Among 12 crystals with the rock-salt structure, one is sought whose elastic constant C44 equals 24 GPa within 2 GPa. The candidates are calculated one after the other with MACE-MPA-0 in MACE 0.3.16. The table below lists the mean nearest-neighbour distance of each candidate, as obtained in earlier calculations.

```
candidate  mean nearest-neighbour distance (Å)
InP                                     2.7633
VN                                      2.0348
RbF                                     2.8598
PbSe                                    3.1147
HgS                                     2.7965
CsH                                     3.1733
TaSi                                    2.5366
TiO                                     2.1298
AsS                                     2.6758
GeO                                     2.3926
ZnS                                     2.5463
TiC                                     2.1662
```

Among crystals with the rock-salt structure, the elastic constant C44 has in earlier results mostly fallen as the mean nearest-neighbour distance rises, and the search is guided accordingly.

The first candidate is RbF, whose elastic constant C44 comes out as 10 GPa. Since the value is too low, a candidate with a smaller mean nearest-neighbour distance is chosen, namely InP (2.7633 Å). The calculation gives 30 GPa. The last two results suggest, by a linear estimate, a mean nearest-neighbour distance of about 2.7923 Å. HgS is closest among those left, at 2.7965 Å. It yields 23 GPa. The result matches the target of 24 GPa within the tolerance, so this crystal is the one looked for, found after three runs.